To find the strain along [0001] under uniaxial stress at which Zn (hcp) has a maximum zone-centre phonon frequency without LO shift of 133.2 cm⁻¹, within 0.7 cm⁻¹, a series of PBE calculations was run in VASP 6.6.1. Only the settings -1, 0, +1 and +2 % were available for the runs.

The search begins at +2 %, with a result of 119.5 cm⁻¹. The opening run sat at one end of the available settings, and the value it produced was too low. The remaining candidates all lie on one side, so 0 % comes next. Its result is 130.6 cm⁻¹.

Since the change was in the right direction but too small, the next calculation goes further, to -1 %, and gives 133.1 cm⁻¹. The result lies within the tolerance, and the search is complete after three runs.